This section looks for a crystal among 14 crystals that contain arsenic whose mean nearest-neighbour distance is 1.9130 Å, give or take 0.0300 Å. Candidates are calculated one by one with r2SCAN+D3(BJ) in the unnamed code.

Below we list the mean atomic mass, which is already available for all candidates.

| candidate | mean atomic mass (u) |
|---|---|
| Sb2As2Te3Se2S (C2/m) | 97 |
| Ta2AsP (Pc) | 117 |
| Y2Bi2AsCl (P3m1) | 118 |
| As2Te2S (R-3m) | 87 |
| Zn2GeSnAs4 (I-4) | 78 |
| LiAsO2 (P3m1) | 28 |
| SnAs2H22C16Br6F2 (P-1) | 20 |
| In4AsP3 (Cm) | 78 |
| Ca3Ag3As2P (P-6) | 69 |
| Al2AsP (P-4m2) | 40 |
| AgHgAsS3 (Cc) | 80 |
| Hg3AsSe3SI (P6_3mc) | 119 |
| AlGaAsP (Cm) | 51 |
| AlGa2As3 (P3m1) | 65 |

Looking at earlier results for crystals that contain arsenic, a higher mean atomic mass usually comes with a larger mean nearest-neighbour distance. The search makes use of this.

Our first calculation, for AlGa2As3, yields 2.4421 Å. That is too high, so we turn to a crystal with a lower mean atomic mass: SnAs2H22C16Br6F2, whose mean atomic mass is 20 u. It gives 1.3848 Å. A linear estimate through the two most recent results gives a mean atomic mass of about 42 u. Of the candidates still available, Al2AsP lies nearest at 40 u, and its result is 2.3916 Å. A straight line through the last two results puts the target at a mean atomic mass of about 30 u. Of the remaining candidates, LiAsO2 (28 u) comes closest, and it gives 1.9119 Å. That makes it the crystal the search was after, and it ends after four runs.